This section determines the biaxial strain in the (010) plane at which BaCaTi2O6 (Amm2) has an in-plane stress of 5.37 GPa, to within 0.60 GPa, using MACE-MPA-0 calculations in MACE 0.3.16. Only a fixed set of settings could be run, namely -3, -1.5, +1.5 and +3 %.

A first run at -3 % resulted in -10.09 GPa.

The last result was too low, and because more stretching needs more tensile stress, the following run used -1.5 %. It returned -4.56 GPa.

A straight line through the last two runs reaches the target at about +1.2 %. The nearest available setting is +1.5 %, and it gave 3.64 GPa.

Going further in the same direction, to +3 %, gave 6.61 GPa.

This search found no suitable setting. For the neighbouring settings +1.5 % and +3 %, the results lie on either side of 5.37 GPa, each outside the tolerance. I take +3 %, at 6.61 GPa, as the closest, and linear interpolation suggests about +2.4 %.